Calculations with PW91 in SIESTA serve to locate the pressure at which Sc (hcp) reaches a lattice parameter c of 5.10 Å, within 0.01 Å. Only the settings 0, 1.5, 3 and 4.5 GPa were available for the runs.

At 3 GPa, the first run yields 5.06 Å. The value so far is too low. Since pressure usually shortens the lattice parameters, the next setting is 1.5 GPa, which gives 5.10 Å. That result lies close enough to 5.10 Å, so no further run is needed.